## Band gap of MoSeS (P-3m1) as a function of strain along [0001] under uniaxial stress

For MoSeS (P-3m1), the strain along [0001] under uniaxial stress is sought that gives a band gap of 0.755 eV, with a tolerance of 0.010 eV. All runs use r2SCAN in GPAW 26.7.0. The crystal structures had been relaxed beforehand with PBE+D3(BJ). Calculations can be carried out at the following settings only: 0, +1.5, +3 and +4.5 %.

At 0 % the first result is 0.667 eV.

Since the result at the extreme setting was already too low, the search continues on the one remaining side with +1.5 %, which gives 0.755 eV.

This meets the target of 0.755 eV within the tolerance, and the search stops here.